**Finding a crystal with a chosen mean nearest-neighbour distance among crystals of space group Imm2 that contain nitrogen**

One at a time, candidates from 15 crystals of space group Imm2 that contain nitrogen are calculated with PBEsol in VASP, until one shows a mean nearest-neighbour distance of 2.022 Å within 0.030 Å.

The candidates and their known mean atomic mass are as follows:

| candidate | mean atomic mass (u) |
|---|---|
| Ta5CrC3N3 | 86.23 |
| AgNO2 | 38.47 |
| YGaInN3 | 52.58 |
| HfTaWN3 | 97.55 |
| V4Co4N | 50.39 |
| Zr2Hf2CN3 | 74.18 |
| HfVN2 | 64.36 |
| NaNO2 | 17.25 |
| TiSnP2N6 | 31.26 |
| AlIn2N3 | 49.77 |
| ScAlGaN3 | 30.61 |
| LiNO2 | 13.24 |
| B5P3N2 | 17.50 |
| KNO2 | 21.28 |
| SrSn6N8 | 60.80 |

The choice is guided by a trend seen in earlier results for crystals of space group Imm2 that contain nitrogen: those with a higher mean atomic mass mostly show a larger mean nearest-neighbour distance.

The search starts with AgNO2, whose mean nearest-neighbour distance comes out as 1.488 Å. The result is below the target. The next candidate, Ta5CrC3N3, has a higher mean atomic mass of 86.23 u and gives 2.032 Å. That matches the target of 2.022 Å, and the search stops with this crystal.